The search concerns Ca3ZnCu2O6 (P2/m) and asks which share of O replaced by N brings its distance to the site's neighbours to 1.9574 Å, within 0.0100 Å. The answer is obtained from PBE calculations in the unnamed plane-wave code. Calculations are available only at 0, 4.17, 8.33 and 16.67 %.

A first calculation at 8.33 % yields 1.9014 Å. The value lies below the target, but with only one point the direction in which to proceed is undetermined. A run at 16.67 % gives 1.7522 Å.

A straight line through the last two runs reaches the target at about 5.2 %. The nearest available setting lies at 4.17 %, where the result is 1.9033 Å. The result approached the target without reaching it, so the search continues in the same direction. At 0 % the value is 1.9624 Å. This lies within the tolerance, and no further runs are required.

A complete list of the runs, in the order in which they were made, is given in the table below.

| share replaced (%) | mean distance to neighbours (Å) |
|---|---|
| 8.33 | 1.9014 |
| 16.67 | 1.7522 |
| 4.17 | 1.9033 |
| 0 | 1.9624 |